## Adjusting strain along [11-20] under uniaxial stress to set the volume per atom of InGaZnO4 (R3m)

Objective: find the strain along [11-20] under uniaxial stress at which the volume per atom of InGaZnO4 (R3m) reaches 11.949 Å³ within 0.006 Å³. Each run is an AM05 calculation in SIESTA. Runs are available only at the following settings: -1, 0, +1 and +2 %.

The initial calculation at 0 % yields 11.897 Å³. The current result is too low. It is known that stretching a crystal usually gives it more volume. Accordingly, +2 % is chosen next. Result: 11.961 Å³. Since the results at 0 % and +2 % bracket the target, +1 % is chosen next. Result: 11.930 Å³. +1 % and +2 % are neighbouring settings, and the target of 11.949 Å³ lies between their results. Neither result is within the tolerance. The closer one is obtained with +2 %: 11.961 Å³. Linear interpolation between the two results reaches the target at about +1.6 %.